# A crystal with a chosen effective electron mass among crystals of three elements

The question is which of 13 crystals of three elements has an effective electron mass of 0.620 mₑ, to within 0.020 mₑ. We answer it with WC calculations in GPAW 26.7.0, one candidate at a time. The structures come from a prior relaxation with PBEsol. Earlier calculations report the band gap of all candidates, and the table below summarises these values.

| candidate | band gap (eV) |
|---|---|
| SiGe5N8 (I-4) | 2.26 |
| Zn6TeS5 (P31m) | 1.68 |
| Cu2AgI3 (I-4m2) | 1.02 |
| AlInO3 (C2/m) | 2.48 |
| ZrGeO4 (Pmn2_1) | 1.93 |
| Cd5Te4Se (I-4) | 0.55 |
| AlGaO3 (Cm) | 3.12 |
| Cd3Cu2P10 (R3m) | 0.84 |
| SiGeO4 (P6_3) | 4.40 |
| ScInO3 (P6_3/mmc) | 2.33 |
| K3ZnH5 (I4/mcm) | 3.57 |
| Si2As2O (Cmc2_1) | 1.00 |
| Be2HgS3 (P3m1) | 1.05 |

Among crystals of three elements, a larger band gap mostly goes with a larger effective electron mass in earlier results. We use this trend to choose the next candidate. Starting with Cd3Cu2P10, we find an effective electron mass of 0.225 mₑ. Since the result is too low, the next candidate has a larger band gap. For K3ZnH5 (3.57 eV), we obtain 0.625 mₑ. This crystal therefore matches the target of 0.620 mₑ, and the search stops after two runs.